Which of 9 crystals of space group R-3m has a Young's modulus of 113 GPa, within 5 GPa? To answer this, we run PET-OMat-S calculations in UPET, one candidate at a time. Earlier calculations supply the mean nearest-neighbour distance for all candidates, and I list them here.

| candidate | mean nearest-neighbour distance (Å) |
|---|---|
| GaFe6Si | 2.41 |
| InFe6Si | 2.39 |
| Hf2NiRuSi2 | 2.52 |
| AlFe6Si | 2.41 |
| NaAsSe2 | 2.81 |
| AlGaCu | 2.49 |
| Zr2FeCu3 | 2.61 |
| Zr2Hf2NbN5 | 2.25 |
| CoNi4Si10 | 2.32 |

For crystals of space group R-3m, earlier results link a larger mean nearest-neighbour distance to a lower Young's modulus in most cases, and this guides the choice.

The first candidate is Hf2NiRuSi2, and its Young's modulus is 119 GPa. This is above the target, so we pick a crystal with a larger mean nearest-neighbour distance next: Zr2FeCu3, with a mean nearest-neighbour distance of 2.61 Å. It gives 115 GPa. The result falls within the tolerance, so this is the crystal the search is after.